For BN (R3m), we search for the pressure that gives a density of 2.428 g/cm³, with a tolerance of 0.010 g/cm³. The calculations use r2SCAN+rVV10 in VASP. You can pick from 0, 1.5, 3 and 4.5 GPa, and no other settings are possible for the runs.

Starting at 4.5 GPa, we obtain 2.553 g/cm³.

The result so far is too high. Since pressure raises the density, the next run uses 1.5 GPa, which gives 2.435 g/cm³.

That falls within the tolerance, so the search is finished.